**Screening titanium vacancies for a set value of defect formation energy**

This search runs through 12 titanium vacancies to find a defect formation energy of 13.3 eV, allowing 0.5 eV. Calculations with PBEsol in VASP are done for one crystal at a time. For each candidate, the outward shift of the neighbours is already available from previous calculations.

| candidate | crystal structure | defect | mean outward shift of neighbours (Å) |
|---|---|---|---|
| ZrTiO4 | Pmc2_1 | Ti vacancy, cell of 23 atoms | 0.325 |
| HfTiO4 | P2_12_12 | Ti vacancy, cell of 23 atoms | 0.193 |
| Ba2TiO4 | I4/mmm | Ti vacancy, cell of 34 atoms | 0.245 |
| HfTi4N5 | C2/m | Ti vacancy (site 2 of 2), cell of 29 atoms | 0.081 |
| ZrTiSi2 | Pmc2_1 | Ti vacancy, cell of 31 atoms | −0.033 |
| Ti3IrSi4 | Pm | Ti vacancy (site 2 of 3), cell of 31 atoms | −0.120 |
| TiNbAlC | P-6m2 | Ti vacancy, cell of 31 atoms | 0.070 |
| ZrHfTiN3 | P3m1 | Ti vacancy, cell of 23 atoms | 0.089 |
| Ti3TaAl8 | Imm2 | Ti vacancy (site 2 of 3), cell of 23 atoms | −0.026 |
| BaTiO3 | R3m | Ti vacancy, cell of 34 atoms | 0.270 |
| TiZn2O4 | P4_322 | Ti vacancy, cell of 27 atoms | 0.258 |
| HfTi4Pb5O15 | Cm | Ti vacancy (site 2 of 4), cell of 24 atoms | 0.259 |

The choice is guided by earlier results for titanium vacancies. In these, a larger outward shift of the neighbours mostly accompanies a higher defect formation energy.

The search starts with the Ti vacancy in Ti3TaAl8, which gives 2.2 eV. A value below the target calls for a larger outward shift of the neighbours. The choice is the Ti vacancy in TiZn2O4, whose outward shift of the neighbours is 0.258 Å, and its result is 13.5 eV. The target was 13.3 eV. This crystal meets it within the tolerance, so the search stops here.